The share of Ru replaced by Co at which HfRuB (P-62m) reaches a chosen mean nearest-neighbour distance

The target is a mean nearest-neighbour distance of 2.3028 Å for HfRuB (P-62m), with a tolerance of 0.0040 Å, and the setting to be varied is the share of Ru replaced by Co. The calculations are done with PBEsol in VASP. For this question, the available settings are 0, 33.3, 66.7 and 100 %. Runs at any setting in between cannot be made.

Starting at 0 %, the calculation returns 2.3859 Å. The search began at one of the two extreme settings, and the value obtained there was too high. This leaves only the settings on a single side as options, and 33.3 % was run next. It gave 2.3407 Å. A linear estimate from the last two points puts the target at roughly 61 %. The next run is therefore made at 66.7 %, the nearest available setting, and gives 2.3181 Å. By a linear estimate from the two most recent runs, the target lies at about 89 %. The calculation at the nearest available setting, 100 %, gives 2.3039 Å. This result lies close enough to the target, so no further runs are needed.